Among 14 crystals of space group Pmm2, I searched for one with a bulk modulus within 9.0 GPa of 328.2 GPa, calculating the candidates one at a time with PET-OMat-S in UPET.

I start from the mean nearest-neighbour distances obtained in earlier calculations, which the table below gives for each candidate.

```
candidate    mean nearest-neighbour distance (Å)
ZnFeNiAu                                   2.605
TaNb3Sb2As2                                2.697
MnCoCu5Pd                                  2.543
Nb7MoN8                                    2.207
TiV2WN4                                    2.106
CuAuPdSn                                   2.772
TaNb3As2P2                                 2.566
ScZrHf2                                    3.151
CuAuPtRu                                   2.682
MoGeSnC                                    2.191
Ti3TaSi4                                   2.659
MnCo2Ni4Pt                                 2.515
Cu2AgRh                                    2.643
Sc2HfNbAg4                                 2.914
```

For crystals of space group Pmm2, earlier results indicate that a larger mean nearest-neighbour distance mostly goes with a smaller value of bulk modulus, and I chose the candidates with this in mind. I started with MnCoCu5Pd, which gives 138.6 GPa. That is too low, so I turned next to a crystal with a smaller mean nearest-neighbour distance: TiV2WN4, whose mean nearest-neighbour distance is 2.106 Å. It gives 331.0 GPa. This is the crystal sought, with a value that matches 328.2 GPa within the tolerance.